Calculations with PBEsol in Quantum ESPRESSO are run on 12 crystals that contain sulfur, one after the other, until one has a band gap of 1.670 eV within 0.080 eV. For each candidate, the formation energy from earlier calculations is shown in the table.

```
candidate     structure  formation energy (eV/atom)
Mg2Zn2CdS5          R3m                     −1.0025
In2HgS4             I-4                     −0.4739
Ag3PS4           Pmn2_1                     −0.2034
Sn2TeS3            R-3m                     −0.3304
Zr2SN2             Immm                     −1.7864
In8Te3SO8        P4/mmm                     −0.9322
HgPbSeS            P3m1                     −0.2089
Mg3SeS2           P-6m2                     −1.3262
Zn3Pb2SeS4         Imm2                     −0.5368
Mg3Se2S            P3m1                     −1.2723
ZnCdCu4Sn2S8      P-42m                     −0.4617
Hg5PbSe3S3           Cm                     −0.1913
```

Earlier data on crystals that contain sulfur show a trend. A higher formation energy mostly comes with a smaller band gap. First candidate: In8Te3SO8. Result: 0.000 eV. To bring the value up, a crystal with a lower formation energy is chosen. This is Zr2SN2 (−1.7864 eV/atom), which gives 1.631 eV. This crystal matches the target. No further candidates are needed.